Dependence of the density of MoN (P6_3/mmc) on biaxial strain in the (0001) plane

This section finds, by MACE-MPA-0 calculations in MACE, the biaxial strain in the (0001) plane at which the density of MoN (P6_3/mmc) comes within 0.030 g/cm³ of 8.912 g/cm³. Calculations are available only at -2, -1, 0, +1 and +2 %.

The search begins at 0 % with a result of 9.189 g/cm³. The result is too high. The next setting, +1 %, was taken on the side indicated by the fact that stretching a crystal usually lowers its density. It gave 9.059 g/cm³.

By a linear estimate from the two latest runs, the target lies at about +2.1 %. The run is made at +2 %, the nearest possible setting, and gives 8.931 g/cm³. This satisfies the tolerance for the target value 8.912 g/cm³, and the search ends after three runs.